I ask at which share of Al replaced by Sc the Poisson's ratio of AlN (zinc blende) reaches 0.356, within 0.003, and answer this with optB86b-vdW calculations in VASP. The settings available to me were 0, 25, 50, 75 and 100 %, and I have no results in between.

At 50 %, the first calculation yields 0.343. Since the result is too low and one run does not indicate the direction, I add a run at 100 %, which gives 0.365. A straight line through the last two runs reaches the target at about 80 %. The nearest available setting is 75 %, which gives 0.358. This matches the target of 0.356 within the tolerance, so I stopped the search after three runs.